The target is a band gap of 1.0 eV, within 0.1 eV. There are 11 crystals of space group P4/mmm that contain selenium to choose from. Candidates are calculated one by one, using HSE06@PBE in GPAW. The geometries were not relaxed in this step. They had been relaxed with PBE before. For each candidate, the mean atomic mass is known in advance. It is shown below.

```
candidate    mean atomic mass (u)
Pb2TeSe                       155
Li4PbSe2I2                     72
BaSrSeO                        80
Hf2SeSF4                       68
Mg2SeS                         40
Ba3ZnP2Se                      88
SrLi4Se2Br2                    48
Pb6TeSe2S3                    135
Mg2TeSe                        64
Li6Se2ICl                      36
Mg4Te2SeS                      58
```

The choice is guided by earlier results. In crystals of space group P4/mmm that contain selenium, the mean atomic mass and the band gap mostly move in opposite directions. A higher mean atomic mass points to a smaller band gap.

Mg2SeS is calculated first. The result is 3.1 eV. This lies above the target. A higher mean atomic mass should help. Ba3ZnP2Se is taken next, with a mean atomic mass of 88 u. The result is 1.0 eV. This crystal meets the target of 1.0 eV. The search is complete.